Searching among crystals that contain magnesium for a wanted bulk modulus

Among 13 crystals that contain magnesium, we look for one with a bulk modulus of 14.4 GPa, to within 2.0 GPa. Calculations use PBEsol in VASP, one candidate per run. For each candidate, the volume per atom from earlier calculations is listed here.

| candidate | volume per atom (Å³) |
|---|---|
| Mg2HfB6 (R-3m) | 9.60 |
| Mg6P3BrCl2 (R32) | 23.01 |
| MgAlSi (P4/nmm) | 17.83 |
| Mg4Ag4SbAs3 (P-43m) | 20.54 |
| LiMg7 (Im-3m) | 21.89 |
| BaMgGa3 (I-4m2) | 23.00 |
| KMgP (P4/nmm) | 24.52 |
| MgGeSbAs (I2_12_12_1) | 27.69 |
| MgHgS2 (P6_3mc) | 24.00 |
| LuYMgAl (F-43m) | 23.34 |
| MgZnTe2 (R3m) | 30.60 |
| MgCd3Te2S2 (R3m) | 28.88 |
| Cs3MgCl5 (I4/mcm) | 33.96 |

The choice is guided by earlier results for crystals that contain magnesium, where a larger volume per atom mostly went along with a lower bulk modulus.

Candidate one: Mg6P3BrCl2. Result: 49.2 GPa. That result is too high, so a crystal with a larger volume per atom comes next: MgGeSbAs, whose volume per atom is 27.69 Å³. It gives 48.4 GPa. The value is above the target. A larger volume per atom is therefore sought, and Cs3MgCl5 (33.96 Å³) is calculated next, giving 13.2 GPa. After three runs, Cs3MgCl5 turns out to meet the target, with a value of 13.2 GPa.